Target: a formation energy of −1.0727 eV/atom, give or take 0.0700 eV/atom. Candidates: 14 crystals of space group Cm. Method: PBEsol in VASP, one crystal per run.

Earlier calculations give the volume per atom for each candidate, as follows.

| candidate | volume per atom (Å³) |
|---|---|
| TaNb5N10 | 12.6 |
| TaNb3P4 | 15.5 |
| Al3In2BN6 | 11.2 |
| Al2Ga3AsP4 | 20.7 |
| Al4GaAsP4 | 20.9 |
| LiCu2Ag2Cl5 | 20.9 |
| AlGa3P4 | 20.2 |
| Si3GeSn2 | 24.8 |
| Mg2CdGe3O6 | 14.0 |
| Si4Ge3C | 18.0 |
| LaSc5GaN7 | 12.1 |
| Ga2In3Sb3As2 | 29.4 |
| ZrHf5CN5 | 11.6 |
| AlGaTe3 | 28.2 |

For crystals of space group Cm, earlier results point one way: a larger volume per atom mostly comes with a higher formation energy. The choice of candidate follows this. AlGa3P4 first. Its formation energy is −0.4383 eV/atom. Too high, so we go to a smaller volume per atom: Mg2CdGe3O6 (14.0 Å³), which gives −1.6268 eV/atom. Linear estimate from the last two results: a volume per atom of about 16.9 Å³. The closest remaining candidate is Si4Ge3C (18.0 Å³). Result: 0.2343 eV/atom. A linear estimate puts the required volume per atom at about 15.2 Å³. Among the remaining crystals TaNb3P4, at 15.5 Å³, is nearest. Its result is −1.0845 eV/atom. That fits, so the search stops with this crystal after four runs.